Finding the biaxial strain in the (100) plane that gives Ga2O3 (C2/m) a chosen strain normal to the plane

This page records a search for the biaxial strain in the (100) plane at which the strain normal to the plane of Ga2O3 (C2/m) comes to −2.6 %, with a tolerance of 0.3 %. All runs use r2SCAN in the unnamed code. The set of possible runs is fixed: -2.4, -1.2, +1.2 and +2.4 %.

The search begins with a run at −1.2 %, giving 1.5 %. As a crystal that is stretched in a plane usually gets thinner across it, and the result so far is too high, +2.4 % is tried next. It yields −2.8 %. That is within the tolerance, and the search is complete. By interpolation between the runs, exactly −2.6 % would fall at about +2.23 %.